Which of 12 crystals of four elements has a band gap of 0.747 eV, to within 0.100 eV? The band gap is calculated for one candidate after another with HSE06 in the unnamed code. The crystal structures used here had been relaxed beforehand with r2SCAN. The table gives the known mean atomic mass of every candidate.

| candidate | structure | mean atomic mass (u) |
|---|---|---|
| AlAgHg2Te4 | I-42m | 130.8 |
| AlGa4As2P3 | R3m | 54.9 |
| MgPbAsP | I2_12_12_1 | 84.4 |
| HfTaNb2C2 | P3m1 | 94.9 |
| AgSnBO4 | I-4 | 43.1 |
| SrZr2PbO6 | P4/mmm | 57.3 |
| Sr2WMoO6 | Fm-3m | 55.1 |
| YSc2AlN4 | R3m | 32.7 |
| TaWCN | Pmm2 | 97.7 |
| SiGeSnN4 | Pm | 39.4 |
| AlIn5Sb4As2 | Pm | 103.2 |
| TaNbBi2O10 | Pm | 60.8 |

Guiding the choice is a rule from earlier results for crystals of four elements: as mean atomic mass rises, band gap mostly falls.

The search begins with TaNbBi2O10, which gives 1.055 eV. Since the result is too high, MgPbAsP is chosen next for its higher mean atomic mass of 84.4 u, and it gives 0.759 eV. The target of 0.747 eV is met by MgPbAsP, with 0.759 eV, after two runs.